# Finding the strain along [110] under uniaxial stress that gives InP (zinc blende) a chosen volume per atom

The strain along [110] under uniaxial stress is varied until the volume per atom of InP (zinc blende), calculated with Vashishta in LAMMPS, lies within 0.01 Å³ of 25.12 Å³. Calculations are available only at -1.5, -1, -0.5 and 0 %.

The first result, at 0 %, is 25.26 Å³.

-0.5 % comes next and gives 25.21 Å³. It was chosen because the value so far is too high and stretching a crystal usually gives it more volume.

The last two runs, joined by a straight line, point to about -1.40 %. At -1.5 %, the nearest available setting, the value is 25.11 Å³.

This meets the target of 25.12 Å³ within the tolerance after three runs.